This section asks which of 9 crystals of space group F-43m that contain iridium reaches an elastic constant C44 of 64.2 GPa, to within 2.0 GPa. Candidates are calculated one by one with PET-OMAD-S in UPET.

For each candidate, the formation energy is available from earlier calculations. The table that follows gives these values.

\begin{tabular}{lr}
\hline
candidate & formation energy (eV/atom) \\
\hline
Li2ZnIr & -0.1514 \\
HfAlIrRu & -0.9257 \\
Li2GaIr & -0.3895 \\
TiAlAgIr & -0.5165 \\
Li2CdIr & -0.0351 \\
TiAlCuIr & -0.6556 \\
TiAlIrRu & -0.9611 \\
HfTlIrRu & -0.2617 \\
HfInIrRu & -0.5777 \\
\hline
\end{tabular}

Within crystals of space group F-43m that contain iridium, earlier results show a trend. Those whose formation energy is higher mostly have an elastic constant C44 that is lower. This trend guides which candidate is taken next.

The first candidate, Li2CdIr, gives 45.9 GPa. Being below the target, this calls for a candidate with a lower formation energy. HfTlIrRu, at -0.2617 eV/atom, gives 113.0 GPa. A straight line through the last two results puts the target at a formation energy of about -0.0969 eV/atom. Of the crystals left, Li2ZnIr comes nearest (-0.1514 eV/atom) and gives 65.1 GPa. The target was 64.2 GPa, and this result lies within the tolerance. This crystal is therefore the one that was sought.